## Searching over thickness of a film with (010) faces for a target density of states near the Fermi level in TiTaAl6 (C2/m)

Using PBEsol in VASP 6.6.1, I searched for the thickness of a film with (010) faces that brings the density of states near the Fermi level of TiTaAl6 (C2/m) to 0.624 states/eV per atom, within 0.020 states/eV per atom. The available settings are 3.8, 5.7, 7.6 and 9.5 Å. No runs are possible between or beyond these values.

I began with a run at 5.7 Å and got 0.736 states/eV per atom. The value is too high, and one run alone does not show the direction. A second run at 3.8 Å gave 0.953 states/eV per atom.

Wrong direction. On the other side, at 7.6 Å, I got 0.637 states/eV per atom. Since this lies within the tolerance, no further runs were needed. The search took three runs in total.